Finding the pressure that gives ScAl2InN4 (P3m1) a specified lattice parameter c

At which pressure does the lattice parameter c of ScAl2InN4 (P3m1) come to 10.5151 Å, within 0.0080 Å? Calculations with r2SCAN, carried out in the unnamed plane-wave code, are used to answer this. Only the settings 0, 3, 6 and 9 GPa are available for the runs.

At 0 GPa, the first calculation yields 10.6799 Å. The current value is too high. It is known that pressure usually shortens the lattice parameters, so the search continues with 6 GPa, which yields 10.5655 Å. The straight line through the two most recent results meets the target at roughly 8.6 GPa. At 9 GPa, the nearest setting available, the result is 10.5138 Å. The result agrees with the target of 10.5151 Å within the tolerance, so the search is complete after three runs.

All of the runs discussed above appear in the following table, in chronological order.

| pressure (GPa) | c (Å) |
|---|---|
| 0 | 10.6799 |
| 6 | 10.5655 |
| 9 | 10.5138 |